Share of Ag replaced by Cu as a control on the lattice parameter a of AgBr (zinc blende)

Which share of Ag replaced by Cu gives AgBr (zinc blende) a lattice parameter a of 5.8167 Å, within 0.0300 Å, is the question here, and calculations with AM05 in SIESTA settle it. We restrict the runs to 0, 25, 75 and 100 %, and no intermediate settings are computed.

At 100 %, the first calculation yields 5.6591 Å. With the first run at the edge of the range and its value too low, every remaining candidate lies on one side. The search turns to 25 % and obtains 6.0822 Å. From the last two runs, a linear estimate gives about 72 %. The nearest setting we can use is 75 %, which yields 5.7982 Å. With this result inside the tolerance, the search concludes.